This memo tracks a search: for Hf3SiO8 (P2/m), what pressure brings the minimum direct gap to 2.93 eV within 0.01 eV? Each run uses PBEsol in VASP. The choice is restricted to the settings we can actually run, which are 0, 4, 8 and 12 GPa.

Starting point: 0 GPa, which gives 2.89 eV. Too low at the very first setting, which was already at the edge of the range. So the search can only continue on one side, and 8 GPa is the next stop. It returns 2.99 eV. A straight line through the last two runs reaches the target at about 3.2 GPa. The nearest available setting is 4 GPa, which gives 2.94 eV. Close enough to the target of 2.93 eV, so we are done after three runs.